The question here is which strain along [111] under uniaxial stress brings the minimum direct gap of K2SiF6 (Fm-3m) to 8.55 eV, within 0.01 eV. I ran r2SCAN in the unnamed plane-wave code to find it. The available runs cover -1.5, 0, +1.5 and +3 % and nothing in between.

I start at 0 % and get 8.60 eV. That is too high, and one run does not tell me which way to go, so I try +3 % next. It gives 8.51 eV. A linear estimate gives about +1.7 %. The nearest available setting is +1.5 %, and there the value is 8.56 eV. That is close enough, so no further runs were needed.

The table below gives every run, in the order in which I ran them.

| strain (%) | minimum direct gap (eV) |
|---|---|
| 0 | 8.60 |
| 3 | 8.51 |
| 1.5 | 8.56 |